At which biaxial strain in the (001) plane does the strain normal to the plane of ThO2 (fluorite) equal 1.38 %, within 0.10 %? PBEsol calculations in the unnamed code are used to answer this. Runs are available at -2, -1, +1 and +2 % and at no intermediate or further settings.

The run at -1 % is the first and gives 0.66 %. So far the result is too low. From physics, a crystal that is stretched in a plane usually gets thinner across it. Accordingly, -2 % was run next, and it gave 1.35 %. Since this is close enough to 1.38 %, the search is complete.